Finding the pressure that gives ZnHgS2 (P3m1) a desired density

To find out which pressure gives ZnHgS2 (P3m1) a density of 6.57 g/cm³, within 0.03 g/cm³, we carry out a series of SevenNet-l3i5+D3(BJ) calculations in SevenNet. Calculations are available only at the following settings: 0, 2, 4, 6 and 8 GPa.

We begin at 2 GPa and obtain 6.24 g/cm³. The value so far is too low. Since pressure raises the density, the next setting to try is 6 GPa, which gives 6.56 g/cm³. Since this agrees with 6.57 g/cm³ within the tolerance, the search is complete after two runs.